## Pressure as a handle on the lattice parameter a of NaCNO (R3m)

What we want is the pressure at which NaCNO (R3m) has a lattice parameter a of 3.29 Å, give or take 0.02 Å. To find it, we run WC calculations in Quantum ESPRESSO. Our options for the calculation are 0, 2, 4 and 8 GPa. Any answer has to be one of these.

First we try 0 GPa, which gives 3.65 Å.

Here is the reasoning. The value is too high, and pressure usually shortens the lattice parameters. Following that, we pick 4 GPa and get 3.42 Å.

Drawing a straight line through these two points, the target falls at roughly 6.3 GPa. We go to 8 GPa, the closest setting we can use, and get 3.28 Å.

So we are within the tolerance of the target and can stop here.